# Pressure required for a target minimum optical phonon frequency of MoB2 (P6/mmm)

Calculations with PBEsol in GPAW 26.7.0 determine the pressure at which the minimum optical phonon frequency of MoB2 (P6/mmm) comes to 298.2 cm⁻¹, within 2.0 cm⁻¹. Runs can be performed at 0, 5, 10, 15 and 20 GPa and at no other setting.

The first run, at 10 GPa, gives 321.4 cm⁻¹. The result exceeds the target, and one run cannot show the way, so a run at 15 GPa follows. It yields 332.1 cm⁻¹. By a straight line through the last two results, the target lies at about -0.8 GPa. Run at the nearest setting, 0 GPa: 299.5 cm⁻¹. The target 298.2 cm⁻¹ is met within the tolerance, which ends the search after three runs.